The question was at which share of Sn replaced by Si the lattice parameter c of ZnSnP2 (I-42d) would reach 10.664 Å, within 0.040 Å, and we answered it with PBEsol calculations in VASP 6.6.1. Only the settings 0, 25, 50, 75 and 100 % are admissible for the calculations.

At 25 %, the starting point, the calculation gave 11.070 Å.

That was too high, and from one run we could not tell which way to move, so we ran a second one at 75 %. It gave 10.655 Å.

That landed within the tolerance, which ended the search.